Goal for V2Se5 (I4/mmm): find the pressure that gives a volume per atom of 29.8 Å³, to within 0.7 Å³. Runs are done in VASP at the PBE level. Runs can be done only at 0, 2, 4 and 6 GPa.

First run at 4 GPa: 31.5 Å³.

So far the value is too high. Known from physics: pressure lowers the volume per atom. Next run uses 6 GPa and gives 27.8 Å³. Between 4 GPa and 6 GPa the result passes 29.8 Å³, yet both miss the tolerance. There is no setting in between. Best available: 4 GPa, giving 31.5 Å³. By a straight line between the two, the target would be reached at roughly 4.9 GPa.